## Selecting from crystals that contain hafnium by band gap

The question was which of 14 crystals that contain hafnium came to a band gap of 3.182 eV, within 0.200 eV. Candidates were calculated one after the other with WC in GPAW. Geometry: relaxed with PBE prior to the calculations recorded here. Before the runs, the mean atomic mass of all candidates was available, as follows.

```
candidate           mean atomic mass (u)
MgHfCu2O4 (P-6m2)                   49.2
SrHfO3 (Cmcm)                       62.8
Hf2TaC3 (Immm)                      95.7
HfTaNb2Si4 (Pmmm)                   82.2
KLiHfN2 (P-4m2)                     50.5
Li2HfF6 (P-31m)                     34.0
HfTiO4 (P2_1/c)                     48.4
SrHfO3 (I4/mcm)                     62.8
HfSiO4 (I4_1/amd)                   45.1
Sr2HfTiO6 (P4/mmm)                  49.8
HfSiC2 (P3m1)                       57.6
ZrHfSi2 (P2_1/m)                    81.5
Ba2ZrHfO6 (P4/mmm)                  64.0
HfTiO4 (P2_1)                       48.4
```

Among crystals that contain hafnium, a higher mean atomic mass had mostly gone with a smaller band gap in earlier results. The search was steered by this.

1. First candidate: Li2HfF6. Its band gap came out as 7.234 eV.
2. Above target, so the search went to Ba2ZrHfO6, whose mean atomic mass of 64.0 u is higher. Result: 3.172 eV.

Its result lay within the tolerance, so this was the crystal looked for. The search ended after two runs.